A search among crystals of space group Amm2 for a chosen minimum direct gap

Among 9 crystals of space group Amm2, I looked for one with a minimum direct gap of 1.667 eV, within 0.100 eV, calculating the minimum direct gap with PBEsol in Quantum ESPRESSO 7.5 for one candidate at a time. For the structures themselves, I relied on an earlier relaxation with LDA.

For all candidates the mean atomic mass was already available, as follows:

```
candidate    mean atomic mass (u)
YAgS2O8                        32
LiYS2O8                        24
NaLaZr2O6                      44
Cs2Nb2I3Br3                   107
Mg2HfPbO6                      53
YAuS2O8                        40
Sr2HfPbO6                      66
YCuS2O8                        29
BaTiO3                         47
```

The search was guided by a trend seen in earlier results for crystals of space group Amm2, namely that a higher mean atomic mass mostly comes with a smaller minimum direct gap.

1. Starting with LiYS2O8, I obtained a minimum direct gap of 5.225 eV.
2. As the value was too high, I moved to Cs2Nb2I3Br3, whose mean atomic mass of 107 u is higher. It gave 0.873 eV.
3. That is too low, so I took a crystal with a lower mean atomic mass next: Sr2HfPbO6, with a mean atomic mass of 66 u. It gave 1.609 eV.

This crystal is therefore the one sought, found after three runs.